A search of crystals of space group R-3m by band gap

I used revPBE in Elk to find which of 12 crystals of space group R-3m reaches a band gap of 0.92 eV. The tolerance was 0.10 eV, and each run covered one candidate. The structures were not relaxed with the method used here. That step was done with PBEsol. For all candidates, the mean atomic mass is known beforehand:

```
candidate  mean atomic mass (u)
SrMgS2                    44.01
AgSn                     113.29
CoRh                      80.92
AuPd                     151.69
TlBiS2                   119.37
RbBiS2                    89.64
LiInSe2                   69.93
AuPt                     196.03
AlCuO2                    30.63
InCuO2                    52.59
CaMgS2                    32.13
Sb                       121.76
```

I went by a trend seen in earlier results for crystals of space group R-3m. Those with a higher mean atomic mass mostly have a smaller band gap.

The first candidate is AuPd. Its band gap comes out as 0.00 eV.

Too low, so I picked AgSn, whose mean atomic mass is lower at 113.29 u. Its result is 0.00 eV.

That is too low. So the next candidate has a lower mean atomic mass: LiInSe2, at 69.93 u. It gives 0.91 eV.

This is the one. The search among the crystals stops here.